Task: find the pressure at which LiSn2BiO6 (R3) has a lattice parameter c of 13.8956 Å ± 0.0200 Å, using PET-MAD-S 1.6+D3(BJ) in UPET. Only 0, 2, 4, 6 and 8 GPa are available as settings for the runs.

At 0 GPa, the first result is 13.9695 Å. The current result is too high. Because pressure usually shortens the lattice parameters, the step goes to 4 GPa. It gives 13.8012 Å. From a straight line through the last two points, the target lies at about 1.8 GPa. At 2 GPa, the nearest available setting, the run gives 13.8818 Å. The result is close enough to 13.8956 Å, and the search ends here.